Among 9 crystals that contain arsenic, we want one with a band gap of 2.369 eV, accepting a deviation of up to 0.100 eV. The candidates are run one by one with LDA in CP2K. Before these calculations, the structures had already been relaxed with r2SCAN. The candidates and their known mean atomic mass are listed in the table.

```
candidate	mean atomic mass (u)
GaAs (NiAs type)	72.3
Ga6In6Sb9As2P (P1)	99.3
InBSbAs (Pmm2)	80.6
Al5InAs6 (P3m1)	58.3
CsCdAs3O6 (R3)	51.5
GaInAsN (R3m)	68.4
Al2BAs3 (P3m1)	48.3
CsHgAs3O6 (R3)	59.5
CsZnAs3O6 (R3)	47.2
```

For crystals that contain arsenic, previous results suggest that the mean atomic mass and the band gap tend to move in opposite directions: a higher mean atomic mass mostly means a smaller band gap. The search makes use of this.

The search begins with GaInAsN, with a band gap of 0.000 eV. The result is below the target, which points to a crystal with a lower mean atomic mass. Next is CsZnAs3O6 (47.2 u), giving 2.827 eV. A straight line through the last two results puts the target at a mean atomic mass of about 50.6 u. Of the remaining candidates, CsCdAs3O6 (51.5 u) comes nearest, and it gives 2.408 eV. This crystal meets the target within the tolerance, so no further candidates were needed after three runs.